Selection of a crystal by formation energy from crystals of three elements

The aim is to find, among 13 crystals of three elements, one with a formation energy of −0.4990 eV/atom, within 0.0500 eV/atom. Candidates are calculated one after the other with PBEsol in GPAW. Known values of the mean nearest-neighbour distance, from previous calculations, for all candidates:

\begin{tabular}{lr}
\hline
candidate & mean nearest-neighbour distance (Å) \\
\hline
Nb2AsP (Pmn2\_1) & 2.536 \\
MgCdGe (I-4m2) & 2.789 \\
GeAsO3 (Fm-3m) & 2.040 \\
Al2CoMo (P4/mmm) & 2.512 \\
Lu4CdPd (F-43m) & 2.912 \\
InCuO3 (R3m) & 1.940 \\
AlGaRu2 (P4/mmm) & 2.586 \\
LaNi2P2 (I4/mmm) & 2.442 \\
Ti2SiGe (C2/m) & 2.596 \\
ZnSnAs2 (I-42d) & 2.493 \\
Zr2HF (P-4m2) & 2.048 \\
CuRuW2 (I4/mmm) & 2.681 \\
Co2PtSi6 (Immm) & 2.330 \\
\hline
\end{tabular}

Previous results on crystals of three elements indicate that the formation energy is mostly higher when the mean nearest-neighbour distance is larger. This trend directs the search.

The calculation for MgCdGe comes first and yields 0.1419 eV/atom.

Above target, so the next candidate is Co2PtSi6, with a smaller mean nearest-neighbour distance of 2.330 Å. It gives −0.5493 eV/atom.

Fitting a straight line to the last two points places the target near a mean nearest-neighbour distance of 2.363 Å. LaNi2P2, with 2.442 Å, is nearest among those left and yields −1.0775 eV/atom.

LaNi2P2 moved the value away from the target. The mean nearest-neighbour distance is therefore not the only factor, and the search continues. Since the value is below the target, the search moves to a larger mean nearest-neighbour distance. CuRuW2, at 2.681 Å, yields 0.2423 eV/atom.

By a linear estimate, the target corresponds to a mean nearest-neighbour distance of about 2.547 Å. Among the remaining crystals, Nb2AsP at 2.536 Å is closest. It gives −0.9300 eV/atom.

A straight line through the two latest results gives a mean nearest-neighbour distance of about 2.589 Å. AlGaRu2 comes nearest with 2.586 Å, and its result is −0.4696 eV/atom.

The search ends with this crystal.